**The volume per atom of B8SbAsP6 (Amm2) as a function of strain along [001] under uniaxial stress**

For B8SbAsP6 (Amm2), the task is to locate the strain along [001] under uniaxial stress that gives a volume per atom of 12.30 Å³, with a tolerance of 0.01 Å³. The runs are done with PET-OMAD-S in UPET. It is worth keeping in mind that the runs are limited to a fixed set of settings, namely -3.6, -2.4, -1.2 and 0 %.

The first run, at 0 %, gives 12.45 Å³.

Our current result is too high. We know from physics that stretching a crystal usually gives it more volume. This points to -1.2 % as the next setting, and the calculation gives 12.37 Å³.

The linear estimate from the last two runs is about -2.2 %. The nearest available setting is -2.4 %, and there the value is 12.30 Å³.

This agrees with the target within the tolerance, which concludes the search.

Each run mentioned above appears in the table that follows, in the sequence in which it was carried out.

| strain (%) | volume per atom (Å³) |
|---|---|
| 0 | 12.45 |
| -1.2 | 12.37 |
| -2.4 | 12.30 |